### Finding a crystal with a set heat capacity at 300 K among crystals that contain sodium

In this section I try to find which of 9 crystals that contain sodium has a heat capacity at 300 K of 24.58 J/(K·mol of atoms) to within 0.09 J/(K·mol of atoms), calculating the heat capacity at 300 K of one candidate after another with PET-OMAD-S in UPET.

The following table summarises the mean nearest-neighbour distance of each candidate as known from earlier calculations.

| candidate | structure | mean nearest-neighbour distance (Å) |
|---|---|---|
| Na2CdPb | F-43m | 3.1808 |
| K3NaMg4Sb4 | I4mm | 3.1056 |
| Na7LiSe4 | P-43m | 2.8703 |
| NaAg2 | cubic Laves | 2.9352 |
| NaLi5Sb2 | P3m1 | 2.7564 |
| Cs2NaYF6 | Fm-3m | 2.3864 |
| Na4HF3 | Pm-3m | 2.3363 |
| NaTiS2 | R-3m | 2.5399 |
| NaLi3S2 | Pn-3m | 2.5750 |

For crystals that contain sodium, earlier results indicate that a larger mean nearest-neighbour distance usually goes together with a higher heat capacity at 300 K. This helped in deciding which candidate to try.

1. The first calculation was done for NaLi3S2, and the result is 22.71 J/(K·mol of atoms).
2. This is too low, so the next candidate should have a larger mean nearest-neighbour distance: K3NaMg4Sb4, with a mean nearest-neighbour distance of 3.1056 Å, which gives 24.59 J/(K·mol of atoms).

This value is sufficiently close to the target, so this crystal is the one the search was aiming for.